Which pressure gives AlGaInN3 (P3m1) a band gap of 1.949 eV, within 0.007 eV? Calculations with HSE06@PBE, carried out in GPAW 26.7.0, settle this. Before these calculations, all structures had been relaxed with PBE. The accessible settings are limited to 0, 1.5, 3 and 6 GPa.

The first setting tried is 0 GPa. It gives 1.873 eV. The opening run, at an outermost setting, returned a value below the target. All remaining candidates lie on one side of it. The search continues with 3 GPa, which gives 1.947 eV. This meets the target of 1.949 eV within the tolerance. Two runs were needed in total.